The aim of this search is to find the biaxial strain in the (0001) plane at which the volume per atom of WMoN2 (P-3m1) reaches 9.96 Å³, within 0.01 Å³. Each run is a PBEsol calculation in VASP. No run can be made at settings other than -1, -0.5, 0, +0.5 and +1 %.

The search starts at 0 %, where the result is 9.89 Å³. The next setting follows from the fact that stretching a crystal usually gives it more volume. Since the value so far is too low, the run is made at +0.5 %, and the result is 9.96 Å³. This value matches 9.96 Å³ within the tolerance, which ends the search.